The aim here is to find the pressure that gives ZrTiO4 (R-3m) a volume per atom of 10.293 Å³ within 0.010 Å³. All calculations were done with rigid-ion Morse in LAMMPS 22 Jul 2025. Only 0, 1.5, 3 and 6 GPa can be used as settings.

I started at 0 GPa, which gives 10.522 Å³.

At this point the result was too high. It is known that pressure lowers the volume per atom, so the next run used 1.5 GPa and gave 10.462 Å³.

Drawing a straight line through the two most recent results puts the target at roughly 5.7 GPa. The nearest setting I can use is 6 GPa. It gives 10.295 Å³.

That is close enough to the target of 10.293 Å³, and no further runs were needed.